At which biaxial strain in the (0001) plane does the mean nearest-neighbour distance of Ti4Al2CN (P-3m1) reach 2.270 Å, within 0.001 Å? We answer this with PBEsol calculations in VASP. The choice is restricted to the settings 0, +0.75, +1.5 and +2.25 %, since runs are possible at these values only.

Our first run is at 0 % and gives 2.264 Å. So far the value is too low. Since stretching a crystal usually moves its atoms apart, the next run moves to the side that this points to, with +1.5 %, and gives 2.275 Å. A linear estimate from the last two results puts the target near +0.82 %. We therefore run at +0.75 %, the closest available setting, and obtain 2.270 Å. That is within the tolerance, so the search stops here.

The following table brings together each of the runs described above, kept in their original order.

\begin{tabular}{lr}
\hline
strain (\%) & mean nearest-neighbour distance (Å) \\
\hline
0 & 2.264 \\
1.5 & 2.275 \\
0.75 & 2.270 \\
\hline
\end{tabular}